### Searching crystals of space group R3m for a chosen density

A density of 6.90 g/cm³, within 0.20 g/cm³, is wanted from one of 9 crystals of space group R3m. Calculations with PBEsol in VASP 6.6.1 test the candidates one after another. The table gives the known mean atomic mass of each candidate.

| candidate | mean atomic mass (u) |
|---|---|
| Nb4W3 | 131.9 |
| ZnCd3Se2S2 | 78.1 |
| Al5In2Sb2As5 | 70.2 |
| Sn2AsP | 85.8 |
| GaIn4As5 | 90.4 |
| ZrHf2V2Se10 | 89.3 |
| LiAlSe2 | 48.0 |
| FeNi2Cu | 59.2 |
| Nb3AlRu8 | 92.9 |

Earlier results for crystals of space group R3m link the two properties: a higher mean atomic mass usually means a higher density. We use this to choose.

The first calculation, for LiAlSe2, gives a density of 3.50 g/cm³.

The result falls short of the target, so a higher mean atomic mass is needed. Al5In2Sb2As5 has 70.2 u and gives 4.49 g/cm³.

With a straight line through the last two results, we expect the target near a mean atomic mass of 124.2 u. We take Nb4W3 (131.9 u) and get 12.78 g/cm³.

The last two results, joined by a straight line, point to a mean atomic mass of about 88.1 u. Nearest among the remaining crystals is ZrHf2V2Se10, with 89.3 u. Its result is 7.03 g/cm³.

This is the crystal we looked for.